# A target mean nearest-neighbour distance among crystals that contain ytterbium

Among 13 crystals that contain ytterbium, one with a mean nearest-neighbour distance of 3.175 Å is sought, within 0.050 Å. The candidates are calculated one by one with PBEsol in VASP 6.6.1.

The table below gives the known mean atomic mass of every candidate.

```
candidate   structure  mean atomic mass (u)
Yb2SO          P4/mmm                  98.5
NaYbSe2          R-3m                  88.5
YbPbSe2          R-3m                 134.5
YbGeP2           P3m1                  76.9
YbAl2Sb2        P-3m1                  94.1
YbPbTe2          R-3m                 158.9
YbEuMg4Bi4       C2/m                 125.8
YbPbS2           R-3m                 111.1
YbTe        rock salt                 150.3
YbMn2Sb2        P-3m1                 105.3
YbYH2O4            Pm                  41.0
YbYAl2O6        P-3m1                  41.2
YbInAu2       Heusler                 170.5
```

Candidates are chosen with one trend in mind. In earlier results for crystals that contain ytterbium, those with a higher mean atomic mass mostly show a larger mean nearest-neighbour distance.

1. Candidate one is YbPbSe2. Its calculated mean nearest-neighbour distance is 2.950 Å.
2. The value is too low. The next crystal, YbTe, has a higher mean atomic mass of 150.3 u. The result is 3.114 Å.
3. The linear estimate for the mean atomic mass is about 156.2 u. Of the remaining crystals, YbPbTe2 is closest, at 158.9 u. The value is 3.155 Å.

This matches the target of 3.175 Å within the tolerance. The search ends with this crystal.